This search concerns CdTe (zinc blende): which thickness of a film with (110) faces brings its band gap to 1.491 eV, within 0.010 eV? Each run is a calculation with revPBE+D3 in GPAW. Structural relaxation had been carried out earlier with PBEsol, not with the method of these calculations. Runs can be carried out at the following settings only: 6.9, 9.2, 11.5 and 13.8 Å.

The first run, at 9.2 Å, gives 1.630 eV. Too high. With one run only, the direction is unclear, and a second run at 11.5 Å is made. It yields 1.489 eV. This value meets the tolerance, and no further runs are needed.